Among 14 crystals of three elements, we look for one whose band gap is 1.1 eV, to within 0.1 eV. Each candidate is calculated separately with PBEsol, using GPAW. We take the crystal structures as relaxed earlier with PBE. Each candidate comes with a known mean atomic mass, listed here.

```
candidate,mean atomic mass (u)
GeSn3O8 (Pmmm),46
Al2GaN3 (P-3m1),28
TaPO4 (Cmmm),46
HfSnO4 (P-4m2),60
InB3O6 (C2),24
Mn6GePb (P4/mmm),76
Li3Mn2Zn3 (P4mm),41
CoPdSe2 (R-3m),81
Ge3Te2S (P-3m1),84
Si2Ge3Pb (C222),80
HfTi3O8 (P2/m),38
La3ScO6 (P3m1),56
SnBi2Te4 (I-4m2),150
YAl2N3 (Cm),31
```

The choice is guided by what earlier results show for crystals of three elements. Within this group, a higher mean atomic mass mostly comes with a smaller band gap.

Our starting candidate is Li3Mn2Zn3. Its band gap turns out to be 0.0 eV. That lies below the target, so we look for a lower mean atomic mass. The choice is InB3O6, whose mean atomic mass is 24 u, and the result is 3.2 eV. A linear estimate gives a mean atomic mass of about 35 u. Among the remaining candidates, HfTi3O8 comes closest at 38 u. It gives 1.9 eV. At this point the search has found no crystal that fits. The wanted mean atomic mass should lie between 38 u and 41 u, as the results and the guiding rule indicate, and no candidate left to try lies in that range. Across three runs, the closest value was 1.9 eV, for HfTi3O8.